Among 10 films that contain antimony, the aim was to find one with a surface energy of 0.31 J/m², within 0.04 J/m². Each candidate was calculated separately with SevenNet-l3i5 in SevenNet 0.13.0.

For each candidate, the mean nearest-neighbour distance was known from earlier calculations. The values were as follows.

\begin{tabular}{lrrr}
\hline
candidate & crystal structure & film & mean nearest-neighbour distance (Å) \\
\hline
In5BiSb4(11-20) & R3m & 4.6 Å & 2.8494 \\
MnNiSb(110) & half-Heusler & 4.2 Å & 2.4655 \\
Sb3N5(001) & Cmcm & 15.6 Å & 2.0576 \\
LaAlNiSb(100) & Pmn2\_1 & 8.5 Å & 2.6460 \\
Li4CuAgSb2(11-20) & R3m & 6.9 Å & 2.6573 \\
FeSb2(010) & Pnnm & 16.1 Å & 2.5505 \\
In3Sb2As(11-20) & P3m1 & 6.8 Å & 2.7709 \\
Ga5BiSb4(11-20) & R3m & 4.4 Å & 2.6602 \\
Cs3K2AgSb2(11-20) & R-3m & 9.3 Å & 3.3339 \\
NaFe2Sb2(100) & I4/mmm & 3.5 Å & 2.5839 \\
\hline
\end{tabular}

Earlier results showed a trend for films that contain antimony: those with a larger mean nearest-neighbour distance mostly had a lower surface energy. This guided which candidate was tried.

First, FeSb2(010) was calculated, giving a surface energy of 0.71 J/m².

The value was too high. The next candidate therefore had a larger mean nearest-neighbour distance: In5BiSb4(11-20), with 2.8494 Å, which gave 0.25 J/m².

A linear estimate from the last two results placed the target at a mean nearest-neighbour distance of about 2.8104 Å. The nearest candidate left was In3Sb2As(11-20) (2.7709 Å), which gave 0.32 J/m².

This crystal was therefore the one sought, found after three runs.